**What share of As replaced by Sb gives AlGaIn2As4 (R3m) the lattice parameter a we want?**

The question here is which share of As replaced by Sb brings the lattice parameter a of AlGaIn2As4 (R3m) to 7.673 Å, within 0.030 Å. We answer it with PET-OMAD-S calculations in UPET. Only 0, 37.5, 62.5, 75 and 100 % are available as settings for the runs.

The first run, at 100 %, gives 7.741 Å. The opening run sat at one end of the range of settings, and its value was too high. With only one direction left to explore, we move to 75 %, which produces 7.600 Å. No setting hits the target. The target of 7.673 Å lies between the results for 75 % and 100 %, two neighbouring settings, yet neither comes within the tolerance. The closest is 100 %, at 7.741 Å. A straight line between the two results would reach the target at about 88 %.